Calculations with r2SCAN in the unnamed plane-wave code are used to determine the thickness of a film with (111) faces at which the mean nearest-neighbour distance of NiSi2 (fluorite) equals 2.300 Å, within 0.001 Å. Calculations are available only at the following settings: 9.3, 12.4, 15.6 and 18.7 Å.

At 12.4 Å, the first run yields 2.306 Å. This is above the target, and a single run does not show which way to go, so a second run is made at 9.3 Å. It gives 2.300 Å. This meets the target within the tolerance. In total, two runs were needed.